We searched for the biaxial strain in the (001) plane that brought the density of Ti3SnO8 (C2/m) to 4.93 g/cm³, within 0.01 g/cm³, using rigid-ion Morse calculations performed with LAMMPS 22 Jul 2025. The grid of settings comprised -1.2, 0, +1.2 and +2.4 % only.

At 0 %, the initial calculation yielded 4.99 g/cm³. Because stretching a crystal usually lowers its density, and the result up to that point was too high, +2.4 % was chosen next. It gave 4.86 g/cm³.

According to a linear estimate based on the last two runs, the target lay at about +1.1 %. The next run was therefore made at +1.2 %, giving 4.93 g/cm³. This was within the tolerance, and the search ended.